At which thickness of a film with (11-20) faces does the electron affinity of Cd2TeSe (P3m1) reach 4.008 eV, within 0.030 eV? Calculations with PBEsol in GPAW 26.7.0 answer this. A prior relaxation with LDA fixes the crystal structures used here. Each candidate setting must come from this list: 4.4, 6.6, 8.8 and 11 Å.

Starting at 11 Å, we get 4.110 eV.

The search starts at an extreme setting, and the value there is too high. That leaves only one direction to go. Setting 6.6 Å comes next and yields 3.835 eV.

The target lies between the results at 6.6 Å and 11 Å, so we try 8.8 Å in between. It gives 3.990 eV.

That meets the target of 4.008 eV within the tolerance, so no further runs are needed.